The target is a minimum direct gap of 0.58 eV for SiGe2 (I-4m2). A deviation of up to 0.02 eV is acceptable. We change the biaxial strain in the (001) plane and calculate with r2SCAN in GPAW. Keep in mind that only a few settings are available. They are -1, 0, +1 and +2 %.

Let us start with 0 %. The result is 0.74 eV.

The result is above the target. We do not yet know the direction to move. We try +2 % and get 0.40 eV.

The last two runs define a straight line. That line hits the target near +0.9 %. We run at +1 %, the nearest setting, and obtain 0.58 eV.

We are done. The run at +1 % gives 0.58 eV, close enough to 0.58 eV. In total we needed three runs.